The aim is to find the biaxial strain in the (001) plane at which the in-plane stress of Fe5Ni4Pt3 (Pm) comes to -6.423 GPa, within 0.900 GPa, using MACE-MPA-0 calculations in MACE. Calculations can be carried out only at the following settings: -2.4, -1.2, +1.2 and +2.4 %.

Starting at +2.4 %, the result is 7.665 GPa. Physically, more stretching needs more tensile stress. The value so far being too high, the next run uses +1.2 % and produces 3.955 GPa. Next, a linear estimate through the last two runs gives about -2.2 %, so the run is made at -2.4 %, the nearest available. It gives -8.659 GPa. From a linear estimate through the last two runs, the target lies near -1.8 %. The run at -1.2 %, the closest available, gives -4.211 GPa. None of the available settings gives a result within the tolerance. The target of -6.423 GPa falls between the results of the neighbouring settings -2.4 % and -1.2 %. -1.2 % is the closer of the two, with -4.211 GPa, and a straight line between both results meets the target at about -1.8 %.